**Search over biaxial strain in the (010) plane for a target volume per atom in VCu3Se2S2 (Cmm2)**

This search aimed to find the biaxial strain in the (010) plane that brings the volume per atom of VCu3Se2S2 (Cmm2) to 22.00 Å³, within 0.07 Å³. All runs used PBE in SIESTA. Calculations could be set up at -2.4, -1.2, 0, +1.2 and +2.4 % and at no other settings.

We started at 0 %, which gave 21.71 Å³. Because stretching a crystal usually gives it more volume and the last result was too low, the next setting followed directly: +1.2 %. Its run gave 22.04 Å³. With that, the target was met and the search was closed.